### Selection among crystals that contain silicon by refractive index

Among 14 crystals that contain silicon, one with a refractive index of 1.95 is sought. The tolerance is 0.04. Calculations run one by one with VASP and PBEsol. Earlier calculations give the minimum direct gap of each candidate. The table lists these values.

| candidate | minimum direct gap (eV) |
|---|---|
| ZrSi5N8 (R-3m) | 1.5 |
| K2SiF6 (Fm-3m) | 7.5 |
| TiSi3O8 (P-4) | 4.5 |
| Si3SnO8 (Cmmm) | 3.3 |
| Si5SnN8 (R-3m) | 2.4 |
| SnSiO4 (P2_12_12) | 2.5 |
| SnSiO4 (I-4m2) | 2.7 |
| BaNa2SiSe4 (I-42m) | 2.2 |
| Si2P2O (Cmc2_1) | 1.5 |
| TiSi4GeN8 (F-43m) | 3.1 |
| SiGeSnO6 (P1) | 3.0 |
| HfSi2GeO8 (C2/m) | 3.2 |
| LiSiBO4 (I-4) | 7.0 |
| MgSiN2 (R3m) | 1.5 |

The choice of candidate follows a rule for crystals that contain silicon. In earlier results, a larger minimum direct gap mostly came with a lower refractive index.

1. The search starts with SiGeSnO6. The result is 1.76.
2. This is below the target. The next candidate should have a smaller minimum direct gap. The choice is BaNa2SiSe4 (2.2 eV), which gives 2.26.
3. If the last two results are joined by a straight line, the target corresponds to a minimum direct gap of roughly 2.7 eV. Among those not yet calculated, SnSiO4 (I-4m2) (2.7 eV) is nearest, and the result is 1.93.

This is the crystal sought. The search stops after three runs.